The question for Si2Ge (P-3m1) is at which biaxial strain in the (0001) plane its density reaches 3.401 g/cm³, within 0.010 g/cm³. We answer it with r2SCAN calculations in the unnamed code. The calculations can be done at -3.6, -2.4, -1.2 and 0 % and at no other settings.

At −2.4 %, the starting point, the result is 3.535 g/cm³. Our current value was too high. Physics helps here: stretching a crystal usually lowers its density. That fixes the side of the next setting, −1.2 %, and the run there gave 3.467 g/cm³. Taking a straight line through the last two runs, we expect the target near 0.0 %. The run at 0 %, the nearest setting available, gives 3.400 g/cm³. The value is within the tolerance, and we stopped the search at this point, after three runs in total.